This record addresses the following question: which of 12 crystals of space group P3m1 that contain nitrogen has an estimated Vickers hardness of 6.4 GPa, within 0.4 GPa? The estimated Vickers hardness is calculated for one candidate at a time with PET-MAD-S 1.6 in UPET.

Each candidate's bulk modulus has already been calculated. The values are given in the table below.

```
candidate	bulk modulus (GPa)
In3AsPN	74.8
In6PN5	119.5
Al3PN2	145.4
Al4In2PN5	152.9
Al3AsPN	94.7
B3AsPN	188.3
AlGa2AsN2	127.3
Ga3AsPN	92.4
Al2GaP2N	99.7
Al2In4PN5	132.9
Al2GaAs2N	89.9
B4PN3	280.0
```

In earlier results for crystals of space group P3m1 that contain nitrogen, the estimated Vickers hardness was mostly higher when the bulk modulus was higher. This tendency is used to select among the candidates.

The first candidate is In3AsPN, with an estimated Vickers hardness of 4.6 GPa. Too low, so the search moves to a higher bulk modulus. Al2GaAs2N, with 89.9 GPa, gives 6.3 GPa. This crystal is the one that was sought, and the search ends here.